This page tracks a search among 16 crystals of space group P3m1 that contain carbon. The goal is a density of 7.236 g/cm³, give or take 0.300 g/cm³. Candidates are calculated one by one with SCAN in VASP. We list the mean atomic mass of each candidate, which is already known.

| candidate | mean atomic mass (u) |
|---|---|
| Hf2Si3C5 | 50.13 |
| Cr4MoAs4C | 61.56 |
| HfSi4GeC6 | 36.29 |
| Si2GeC | 35.20 |
| Si4SnC5 | 29.11 |
| Ge3C | 57.48 |
| Zr2Si3C5 | 32.68 |
| Sn5C | 100.93 |
| Si3Ge2C | 40.25 |
| TaNbC | 95.29 |
| Zr3Al2W3C4 | 77.27 |
| Ge2Sn5C3 | 77.48 |
| HfSiC2 | 57.65 |
| Si3Sn2C | 55.61 |
| TaNbCN | 74.97 |
| TaSi4C5 | 35.33 |

The choice is guided by earlier results for crystals of space group P3m1 that contain carbon. They show that a higher mean atomic mass mostly comes with a higher density.

For TaNbC, the first candidate, we get 11.457 g/cm³. This is too high. So we pick a crystal with a lower mean atomic mass: Ge3C, at 57.48 u. It gives 5.527 g/cm³. A linear estimate from the last two points suggests a mean atomic mass near 68.38 u. The closest remaining crystal is TaNbCN, at 74.97 u. The result is 11.548 g/cm³. From a linear estimate, the target sits at a mean atomic mass of about 62.44 u. Cr4MoAs4C (61.56 u) is the closest candidate left. We get 7.963 g/cm³. A straight line through the last two points hits the target near a mean atomic mass of 58.84 u. The best remaining match is HfSiC2, at 57.65 u. Its result is 7.391 g/cm³. This crystal meets the target of 7.236 g/cm³ within the tolerance. We stop here, after five runs.